### A target mean nearest-neighbour distance among crystals of four elements

Which of 9 crystals of four elements has a mean nearest-neighbour distance of 2.53 Å, within 0.03 Å? To find out, we run PBE calculations in VASP, one candidate per run. Each candidate comes with a known mean atomic mass:

| candidate | structure | mean atomic mass (u) |
|---|---|---|
| Ga8SbAsP6 | Cm | 59 |
| Be2CdHgSe4 | P3m1 | 81 |
| ZrHfTi2W8 | P3m1 | 153 |
| Li2InFeO4 | I-4m2 | 31 |
| GeSn2Te2Se | P2_1/m | 107 |
| BaNi2AsP | P4mm | 72 |
| MgCd3SeS3 | Pm | 67 |
| TiAlBi2O6 | Fm-3m | 59 |
| MnCoNiSn | F-43m | 73 |

We can lean on earlier results here. For crystals of four elements, a higher mean atomic mass mostly comes with a larger mean nearest-neighbour distance.

The first candidate is GeSn2Te2Se, and it gives 2.93 Å. The value is too high. A crystal with a lower mean atomic mass is taken next, Ga8SbAsP6 (59 u), and gives 2.40 Å. A linear estimate from the last two results suggests a mean atomic mass of roughly 71 u. The nearest remaining candidate is BaNi2AsP, with 72 u, and it gives 2.52 Å. So the search is over, since this crystal is the one being looked for.